### Finding the biaxial strain in the (001) plane at which FeNi (P4/mmm) reaches a set maximum atomic spin moment

This search looks for the biaxial strain in the (001) plane that gives FeNi (P4/mmm) a maximum atomic spin moment of 2.39 μB, within 0.01 μB. All runs use PBE in FLEUR. The input structures had been relaxed with PBEsol first. Calculations can be done for -4.5, -3, -1.5 and 0 % and for no other settings.

Starting point: 0 %. Result: 2.55 μB. An extreme setting was used for the first run. The value it gave was too high. The search can only move one way from there. -1.5 % came next. It gave 2.48 μB. The last two points on a straight line give about -3.4 % for the target. The run goes to -3 %, the nearest option, and gives 2.43 μB. Drawing a straight line through the two latest runs points to about -4.2 %. So the next run is at -4.5 %, which gives 2.37 μB. The search ends without a match. Settings -4.5 % and -3 % bracket the target of 2.39 μB. Neither is close enough. -4.5 % comes closest, with 2.37 μB. Interpolating between the two gives about -4.0 %.

Each run from the steps above is listed here. The order is the order of the runs.

```
strain (%)	max. spin moment of an atom (μB)
0	2.55
-1.5	2.48
-3	2.43
-4.5	2.37
```